Which of 9 crystals that contain gallium has a formation energy of −0.1846 eV/atom, within 0.0100 eV/atom? We calculate the formation energy with PBEsol+D3 in SIESTA 5.4.2, one candidate at a time.

Previous calculations provide the mean nearest-neighbour distance of all candidates, and the following table summarizes them.

| candidate | structure | mean nearest-neighbour distance (Å) |
|---|---|---|
| Ga4Te2SeS | P3m1 | 2.487 |
| Ga4Sb3As | I-42m | 2.544 |
| GaAgO2 | P6_3/mmc | 2.018 |
| Ga2SbAs | P3m1 | 2.513 |
| Ga5Sb4As | Imm2 | 2.576 |
| AlGaCu2Te4 | I-4 | 2.571 |
| Ga2TeSe | R3m | 2.500 |
| Ga6Sb2As3P | P1 | 2.448 |
| Ga5Sb4P | I-4 | 2.505 |

The choice of candidates draws on earlier results for crystals that contain gallium: within this group, a higher formation energy mostly accompanies a larger mean nearest-neighbour distance. We begin with Ga5Sb4As, which gives −0.1560 eV/atom. Too high a value calls for a smaller mean nearest-neighbour distance. With 2.571 Å, AlGaCu2Te4 fits, and its calculation yields −0.1562 eV/atom. Since the result exceeds the target, the next candidate has a smaller mean nearest-neighbour distance. We take Ga4Sb3As (2.544 Å) and find −0.1673 eV/atom. We are above the target and move to Ga2SbAs, whose mean nearest-neighbour distance of 2.513 Å is smaller. This gives −0.1794 eV/atom. The crystal therefore satisfies the condition, and the search stops here.